## The biaxial strain in the (001) plane at which Ti2NiPtSi4 (Pm) reaches a given in-plane stress

To find the biaxial strain in the (001) plane at which Ti2NiPtSi4 (Pm) has an in-plane stress of 1.64 GPa (within 0.30 GPa), calculations were run with PBE using GPAW 26.7.0. Within this data set, results can only be looked up at -1.6, -0.8, +0.8 and +1.6 %.

At −0.8 %, the first calculation gives −1.48 GPa.

Because more stretching needs more tensile stress, a value that is too low tells us which side to search next. The next setting is +0.8 %, with a result of 1.50 GPa. The result is within the tolerance, so the search stops here.